Screening crystals of space group R-3m by their density

We have 14 crystals of space group R-3m. We want one with a density of 7.9 g/cm³, give or take 0.4 g/cm³. Each candidate is calculated separately with PBE in VASP. Here are the candidates with their mean atomic mass. These values are known in advance.

| candidate | mean atomic mass (u) |
|---|---|
| Mn3Ni3Ge2 | 60.77 |
| Li | 6.94 |
| Hf2Ti3O10 | 44.04 |
| BaZrS2 | 73.17 |
| AuPO2 | 64.99 |
| CoAuSi4 | 61.37 |
| Fe3Pd2 | 76.08 |
| Al3Ni | 34.91 |
| CdSn3S4 | 74.60 |
| Fe3Ni2 | 56.98 |
| Hf2CN | 95.75 |
| ScVC2 | 29.98 |
| Zn2Au3 | 144.33 |
| SrAg4As2 | 95.56 |

The mean atomic mass is a good guide here. For crystals of space group R-3m, earlier results show that a higher mean atomic mass mostly means a higher density. We choose candidates with this in mind. Our first choice is Hf2Ti3O10. For it we obtain 7.3 g/cm³. The value lies below the target. The next candidate should have a higher mean atomic mass. Fe3Ni2 has 56.98 u, and it gives 8.2 g/cm³. Here we have found the crystal we were looking for. No more candidates need checking.